The exercise asked at which number of layers the electron affinity of MoS2 (P6_3/mmc) reached 4.059 eV, within 0.009 eV. Calculations with PBE in PySCF were used to answer it. We took the crystal structures as previously relaxed with PBE+D3(BJ). Calculations were limited to the settings 1, 2, 3 and 4 layers.

The first run, at 2 layers, gave 4.116 eV.

As the first value was too high and its trend unknown, a second run was made at 1 layer, which gave 4.061 eV.

The result was close enough to 4.059 eV, within the tolerance, and the search stopped here.